## Finding a target minimum direct gap among crystals that contain nitrogen

Which of 11 crystals that contain nitrogen has a minimum direct gap of 1.48 eV, within 0.10 eV? The minimum direct gap is calculated for one candidate at a time, with revPBE in Elk. All structures were first relaxed with PBEsol, and the calculations were then performed on them. The mean atomic mass is already known for each candidate and is listed below.

```json
[
  {"candidate": "GaAlN2", "structure": "P-4m2", "mean atomic mass (u)": 31},
  {"candidate": "AlN", "structure": "wurtzite", "mean atomic mass (u)": 20},
  {"candidate": "ScInN2", "structure": "P4/mmm", "mean atomic mass (u)": 47},
  {"candidate": "ScAlN2", "structure": "P4/mmm", "mean atomic mass (u)": 25},
  {"candidate": "YScInN3", "structure": "P3m1", "mean atomic mass (u)": 48},
  {"candidate": "YScAlN3", "structure": "P3m1", "mean atomic mass (u)": 34},
  {"candidate": "YN", "structure": "rock salt", "mean atomic mass (u)": 51},
  {"candidate": "YScGaN3", "structure": "P3m1", "mean atomic mass (u)": 41},
  {"candidate": "AlN", "structure": "rock salt", "mean atomic mass (u)": 20},
  {"candidate": "TiCdN2", "structure": "R-3m", "mean atomic mass (u)": 47},
  {"candidate": "Ca3SbN", "structure": "Pm-3m", "mean atomic mass (u)": 51}
]
```

For crystals that contain nitrogen, earlier results indicate that a higher mean atomic mass mostly goes with a smaller minimum direct gap, and the choice of candidates is guided by this.

1. The calculation for ScInN2, the first candidate, yields 0.98 eV.
2. The value is below the target, which points to a lower mean atomic mass. Accordingly, YScAlN3 (mean atomic mass 34 u) is calculated and gives 1.51 eV.

The result falls within the tolerance, and the search among the crystals stops here after two runs.